Search over biaxial strain in the (001) plane for a chosen density of Hf2Ti3N5 (C2/m)

PBEsol calculations in VASP are used to find the biaxial strain in the (001) plane at which Hf2Ti3N5 (C2/m) has a density of 9.276 g/cm³, to within 0.020 g/cm³. The available settings are -2.4, -1.6, -0.8 and 0 %, and no runs can be made at other values.

Starting at -0.8 %, the result is 9.392 g/cm³. The last result is too high, and stretching a crystal usually lowers its density. The next run therefore uses 0 % and gives 9.289 g/cm³. 0 % gives 9.289 g/cm³, within tolerance. Search done after two runs.